Target: a lattice parameter c of 6.2185 Å for PtIrSi2 (P2_1/m), within 0.0070 Å. Setting: share of Si replaced by Ga. Method: PET-OMat-S in UPET 0.3.1. Calculations are available only at 0, 6.25, 12.5 and 25 %.

The search begins at 0 %, with a result of 6.0751 Å.

The search began at an end of the available settings. That result falls short of the target. The next candidate is 6.25 %, on the only side left. It yields 6.1101 Å.

Drawing a straight line through the last two results points to about 25.6 %. At the nearest setting, 25 %, the result is 6.2161 Å.

The target is reached within the tolerance. In total, three runs were made.